## Matching a wanted mean nearest-neighbour distance within crystals that contain copper

Among 14 crystals that contain copper, we look for one with a mean nearest-neighbour distance of 2.510 Å, within 0.030 Å. Each candidate is calculated in turn with PBEsol in VASP 6.6.1.

The table below gives the known mean atomic mass of every candidate.

| candidate | mean atomic mass (u) |
|---|---|
| LaNdCuO4 (I4mm) | 59 |
| TaCoCu (Cmcm) | 101 |
| KCuS2 (Cmcm) | 42 |
| TiVCd3Cu3 (P4mm) | 78 |
| Na3CuO3 (P4_2/mnm) | 26 |
| ZnBeGaCuS4 (I-4) | 42 |
| Al5Ni3CuRu (P4mm) | 48 |
| AlCoCu (half-Heusler) | 50 |
| CuAu3Pd2Si3Sb (Pm) | 107 |
| LiCuS2 (Pnnm) | 34 |
| AlInCu2O4 (P2/m) | 42 |
| CuAgHgGeSe4 (Ama2) | 95 |
| TiCu2 (Cmcm) | 58 |
| Na3CuH4O4 (Cm) | 17 |

Among crystals that contain copper, a higher mean atomic mass has mostly gone with a larger mean nearest-neighbour distance in earlier results, and the search uses this.

Starting with LaNdCuO4, we obtain a mean nearest-neighbour distance of 2.162 Å. The last value is too low. A higher mean atomic mass points to CuAgHgGeSe4, at 95 u, which gives 2.427 Å. Based on a straight line through the last two values, the target lies at a mean atomic mass of approximately 106 u. The closest candidate not yet calculated is CuAu3Pd2Si3Sb, at 107 u, and its result is 2.547 Å. The last two results, joined by a straight line, reach the target at a mean atomic mass of about 103 u. Next comes TaCoCu, the closest left at 101 u, which gives 2.486 Å. With a value this close to the target of 2.510 Å, this crystal is the answer, found after four runs.